Our question concerns VWC2 (P-6m2): which shear strain between [1-100] and [0001] yields a Fermi velocity of 4.67 ×10⁵ m/s within 0.01 ×10⁵ m/s? We proceed by running PBEsol calculations in Quantum ESPRESSO. Since calculations could be done at 0, +2.25, +4.5 and +6.75 % only, the question must be answered among these values.

At 0 %, the starting point, the result is 4.75 ×10⁵ m/s. Too high at the outermost setting: the remaining candidates all lie on one side. Moving to +4.5 %, we obtain 4.71 ×10⁵ m/s.

That was in the right direction but fell short, so the next run is at +6.75 %, further along, which gives 4.67 ×10⁵ m/s. We have thus reached 4.67 ×10⁵ m/s within the tolerance, and the search finishes here.